The aim is to find the biaxial strain in the (001) plane at which the density of CsYHgSe3 (Cmcm) reaches 5.800 g/cm³ within 0.010 g/cm³. Each run uses r2SCAN in VASP 6.6.1. Only the settings -1, 0, +1 and +2 % are available for calculation.

The search starts at +1 %, which gives 5.609 g/cm³.

The last result was too low. The relevant physical fact is that stretching a crystal usually lowers its density. Accordingly, 0 % was chosen next. This run gave 5.706 g/cm³.

A linear estimate gives about −1.0 %. The nearest setting that can be used is −1 %. It gives 5.805 g/cm³.

This run at −1 % gives 5.805 g/cm³, which meets the target of 5.800 g/cm³. The search took three runs.